### Determination of the shear strain between [110] and [001] at which SiGe (zinc blende) attains a specified band gap

At what shear strain between [110] and [001] does the band gap of SiGe (zinc blende) reach 0.66 eV, within 0.01 eV? Calculations with r2SCAN in GPAW are used to answer this. Runs can be performed only at 0, +1.12, +2.25 and +3.38 %.

At 0 %, the starting point, the result is 0.78 eV.

At the extreme setting used first, the value was too high. This leaves only the settings on one side to be tried. The run at +2.25 % gives 0.66 eV. The result meets the target within the tolerance, and the search stops here, after two runs.